Target volume per atom 11.5 Å³, tolerance 1.0 Å³, among 13 crystals that contain sodium. Calculations one candidate at a time, PBE in the unnamed code. Each candidate's mean atomic mass is already available:

```
candidate   structure  mean atomic mass (u)
NaFe        CsCl type                  39.4
Na3Sb2           R-3m                  62.5
NaHgH2         P4/mmm                  56.4
NaTlTe2         P-4m2                 120.6
NaH2             R-3m                   8.3
Na2Ta          P6/mmm                  75.6
NaHf3      Cu3Au type                 139.6
Na2PS          P6/mmm                  27.3
Na4Hg           Pm-3m                  58.5
RbNa           P6/mmm                  54.2
Na3Zn2N        P6/mmm                  35.6
Na4F            Im-3m                  22.2
Na2F3           P-3m1                  20.6
```

Among crystals that contain sodium, those with a higher mean atomic mass have mostly had a larger volume per atom in earlier results. The choice follows this trend.

Starting with Na2Ta, the volume per atom comes out as 21.8 Å³. The result is too high. The next candidate is RbNa, with a lower mean atomic mass of 54.2 u. It gives 79.2 Å³. Contrary to the expected trend, RbNa ends up further from the target. The mean atomic mass does not account for everything. A lower mean atomic mass should lower the result. Candidate NaH2 (8.3 u) gives 11.6 Å³. This crystal is the one sought. Search complete.